The goal is a crystal with a mean nearest-neighbour distance of 1.93 Å, within 0.03 Å, from among 11 crystals of space group Immm. Each candidate is computed separately using PBE+D3(BJ) in SIESTA 5.4.2. Listed below is the mean atomic mass, already available, for each candidate.

```
candidate  mean atomic mass (u)
CaMg3H8                   10.09
Ca2BeF6                   22.57
Mg3Zn2O5                  28.37
K3BrCl2                   44.68
Mg6SiGe2                  35.46
Cs2CdClF3                 67.24
LiC                        9.48
Ca2ZnF6                   28.84
Ca2MgF6                   24.27
Mg3Zn2S5                  36.40
Mg3Zn2Se5                 59.85
```

The choice is guided by earlier results for crystals of space group Immm. In these, a higher mean atomic mass mostly accompanies a larger mean nearest-neighbour distance. Starting with Mg3Zn2S5, the result is 2.54 Å. Since the value is too high, the search moves to a lower mean atomic mass. LiC, with 9.48 u, gives 1.73 Å. A straight line through the two most recent points reaches the target at a mean atomic mass of roughly 16.13 u. The nearest candidate left is CaMg3H8, at 10.09 u, and its result is 1.95 Å. The search is complete. This crystal is the one that was looked for.